Among 9 single layers, we look for one with an ionisation energy of 6.21 eV within 0.07 eV. LAK calculations in VASP handle one candidate after the other. We take the crystal structures from relaxations carried out with LDA. Earlier calculations supply these values of the band gap for the candidates:

| candidate | band gap (eV) |
|---|---|
| GeS | 0.844 |
| SnSeS | 1.563 |
| ZrSeS | 1.096 |
| GeSe | 0.761 |
| ZrHf4S10 | 1.681 |
| GeSeS | 0.461 |
| HfSeS | 1.276 |
| Zr2PtSnSe8 | 0.760 |
| Zr2PtSnS8 | 1.441 |

For single layers, earlier results link a larger band gap to a higher ionisation energy in most cases, and the choice of the next candidate follows this trend.

1. For SnSeS, the first candidate, the calculation yields 6.46 eV.
2. That is too high, so the next candidate has a smaller band gap: Zr2PtSnS8, at 1.441 eV. It gives 6.72 eV.
3. The result for Zr2PtSnS8 moves away from the target, against the rule of thumb, so the band gap is not all that counts. To bring the value down, the next candidate is ZrSeS, with a smaller band gap of 1.096 eV. It gives 6.18 eV.

That matches the target of 6.21 eV within the tolerance, and the search ends after three runs.